Finding a crystal with a target formation energy among crystals that contain zinc

Among 9 crystals that contain zinc, which has a formation energy of −0.337 eV/atom, within 0.070 eV/atom? To find out, we calculated the formation energy of one candidate at a time with PBEsol in Quantum ESPRESSO. The following table lists the mean nearest-neighbour distance of each candidate, taken from earlier calculations.

| candidate | mean nearest-neighbour distance (Å) |
|---|---|
| ZnBe3O4 (Amm2) | 1.66 |
| MgZn2CdSi2O8 (C2) | 1.75 |
| LaZnNi2 (P6_3/mmc) | 2.60 |
| TiZn2 (P6_3/mmc) | 2.58 |
| Zn3HgSeS3 (P3m1) | 2.36 |
| TiZnPd2 (P4/mmm) | 2.67 |
| MgZnO2 (Pmc2_1) | 1.97 |
| Zn2GaAgO4 (P2/m) | 2.01 |
| ZnCd3Se4 (Cm) | 2.54 |

The choice is guided by earlier results for crystals that contain zinc: those with a larger mean nearest-neighbour distance mostly also have a higher formation energy. A first calculation for MgZn2CdSi2O8 gives −2.202 eV/atom. Too low a value calls for a larger mean nearest-neighbour distance. The next candidate is LaZnNi2, at 2.60 Å, and it gives −0.331 eV/atom. This crystal is the one we were looking for, and the search ends here.